### Search over pressure for a target lattice parameter a in SiGeO4 (C2/m)

This section describes a search for the pressure that brings the lattice parameter a of SiGeO4 (C2/m) to 8.5387 Å, within a tolerance of 0.0040 Å. All runs used PBEsol in Quantum ESPRESSO. The setting can take only the values 0, 1.5, 3 and 6 GPa, and no other values were available for the calculations.

At 0 GPa, the first calculation yields 8.6168 Å. Our value is too high. We know that pressure usually shortens the lattice parameters, so the next setting to try is 1.5 GPa, and it yields 8.5966 Å. The linear estimate based on the last two runs is about 5.8 GPa. At 6 GPa, the nearest setting available, the result is 8.5362 Å. This is within the tolerance, so the search is complete.